**Determination of the strain along [100] under uniaxial stress at which HfTi7Si8 (Pm) attains a specified mean nearest-neighbour distance**

This entry determines, by calculations with r2SCAN in the unnamed code, the strain along [100] under uniaxial stress that brings the mean nearest-neighbour distance of HfTi7Si8 (Pm) to 2.4680 Å within 0.0010 Å. Runs can be performed only at -2.4, -1.6, -0.8 and 0 %.

A first run at 0 % gives 2.4879 Å.

Given that stretching a crystal usually moves its atoms apart, a value that is too high points towards -1.6 %. The run at that setting gives 2.4753 Å.

A straight line through the last two runs reaches the target at about -2.53 %. The nearest available setting, -2.4 %, gives 2.4686 Å.

That result lies within the tolerance, and the search is complete.